We want to find the pressure at which Ba2SrTi3O9 (Cmmm) has a lattice parameter a of 5.585 Å, give or take 0.007 Å. To find it, we run rigid-ion Morse calculations in LAMMPS 22 Jul 2025. The available settings are limited to 0, 4, 8, 12 and 16 GPa.

The first calculation is done at 0 GPa. It comes out at 5.628 Å. Our current value is too high, and pressure usually shortens the lattice parameters. The search therefore moves to 4 GPa, which gives 5.585 Å. This is close enough to the target, and no further runs are needed.